We ask which of 9 crystals that contain sodium has a mean nearest-neighbour distance of 2.8805 Å, within 0.0400 Å, and calculate the mean nearest-neighbour distance one candidate at a time with PET-OMAD-S in UPET. We start from the mean atomic mass, which the table gives for each candidate.

| candidate | mean atomic mass (u) |
|---|---|
| Na4AlAgSn2 (C2/m) | 58.0 |
| NaCd4As3 (R-3m) | 87.2 |
| Na2Mg5Sn3 (I4/mmm) | 52.4 |
| K2NaScF6 (Fm-3m) | 26.0 |
| NaSbF6 (Fm-3m) | 32.3 |
| K2NaRhF6 (Fm-3m) | 31.8 |
| NaZn3 (Cu3Au type) | 54.8 |
| Na6SiTe (Pmmm) | 36.7 |
| K3NaS2O8 (P-3m1) | 23.7 |

The choice follows a trend in earlier results for crystals that contain sodium: a higher mean atomic mass usually comes with a larger mean nearest-neighbour distance.

We begin with Na2Mg5Sn3, which gives 2.9774 Å. The result exceeds the target. We therefore pick Na6SiTe, whose mean atomic mass is lower at 36.7 u, and obtain 2.9116 Å. It is the crystal the search is after, so no further candidate is checked.